The target is a mean nearest-neighbour distance of 2.5275 Å for SnS2 (single layer), to within 0.0020 Å. The setting varied is biaxial strain in its plane, and each run uses LDA in GPAW. Of all possible settings, only -2.4, -1.2, 0, +1.2 and +2.4 % are covered by calculations.

Starting at 0 % yields 2.5489 Å.
So far the result is too high, and stretching a crystal usually moves its atoms apart. The search therefore moves to -2.4 %, which gives 2.5264 Å.
Here the result is close enough to 2.5275 Å to fall within the tolerance, which ends the search.